We searched 10 crystals that contain aluminium for an effective hole mass of 0.4 mₑ within 0.1 mₑ, calculating one candidate at a time with r2SCAN in VASP.

The table lists the band gap of each candidate, taken from earlier calculations.

| candidate | structure | band gap (eV) |
|---|---|---|
| Al2GaN3 | I4/mmm | 3.256 |
| AlGa2SbAs2 | I-4m2 | 0.689 |
| AlGaIn6N8 | Cm | 0.666 |
| Al3GaP4 | Cc | 1.916 |
| AlInO3 | Imma | 2.470 |
| LaLuAl2O6 | P2_1/c | 3.851 |
| Y3ScAl2N6 | Pmmm | 0.909 |
| AlSb | zinc blende | 1.490 |
| LaAl2RuO6 | R32 | 1.079 |
| LaTiAlPbO6 | P4/nmm | 1.944 |

Earlier results show that, for crystals that contain aluminium, the effective hole mass is mostly larger when the band gap is larger. This guides which candidate comes next.

First up is AlGa2SbAs2: 0.1 mₑ. Below the target, hence LaAl2RuO6 next, whose band gap of 1.079 eV is larger. Result: 2.5 mₑ. Too high. Next is Y3ScAl2N6, with the smaller band gap of 0.909 eV, giving 0.4 mₑ. The result is within tolerance, so this is the crystal sought, and the search ends after three runs.